### Volume per atom of In3Au2PdSn6 (Cm) as a function of biaxial strain in the (100) plane

The question is this. At what biaxial strain in the (100) plane does the volume per atom of In3Au2PdSn6 (Cm) reach 24.95 Å³, within 0.02 Å³? We answer it with PET-OMAD-S calculations in UPET 0.3.1. Only a fixed set of settings is allowed: -1.5, -0.75, 0, +0.75 and +1.5 %.

To begin, we take 0 %. This yields 24.75 Å³. So far the value is too low. Since stretching a crystal usually gives it more volume, the search moves to +1.5 %. The result is 24.96 Å³. That lies within the tolerance. The search is complete after two runs.